The uniaxial stress of WMo2 (Fmmm) should come to 6.06 GPa (tolerance 0.60 GPa). The strain along [010] under uniaxial stress is varied, and each setting is calculated with PBE in VASP. The available settings are -2, -1, +1 and +2 %, and no others can be run.

The first setting tried is -1 %, which gives -3.12 GPa. Current value too low. As more stretching needs more tensile stress, +1 % is the setting to try now. It gives 2.98 GPa. Straight-line estimate: +2.0 %. The run at +2 %, nearest to it, yields 5.94 GPa. Close enough to 6.06 GPa. Stopped after three runs.

Below are the runs, in the order they were done.

```
strain (%),uniaxial stress (GPa)
-1,-3.12
1,2.98
2,5.94
```